The aim is to find the biaxial strain in the (001) plane at which the density of TiAg (P4/nmm) equals 7.81 g/cm³, within a tolerance of 0.01 g/cm³. The calculations use PBEsol in VASP. The set of settings at which calculations were possible is limited to -1.5, 0, +1.5 and +3 %.

A first run is made at -1.5 %, giving 7.91 g/cm³.

At this stage the result is too high. It is known that stretching a crystal usually lowers its density, and the search therefore moves to +1.5 %. This setting gives 7.71 g/cm³.

The last two results, joined by a straight line, indicate a setting of about 0.0 %. The next run uses the closest available value, 0 %, and gives 7.81 g/cm³.

This value meets the target of 7.81 g/cm³ within the tolerance, so no further runs are required.